The aim was an electron affinity of 3.47 eV for MgZn2CdS4 (R3m), within 0.02 eV, by adjusting the thickness of a film with (11-20) faces. All runs were PBEsol calculations in Quantum ESPRESSO 7.5. The calculations can only be run at 3.9, 5.9, 7.8 and 9.8 Å.

Starting at 7.8 Å, I obtained 3.77 eV. That is above the target. To see which way the value moves, a second run was needed, and at 9.8 Å it gave 3.78 eV.

Moving that way made matters worse, so the next run was on the other side, at 3.9 Å, and it came out at 3.47 eV. That falls within the tolerance, so no further runs were needed.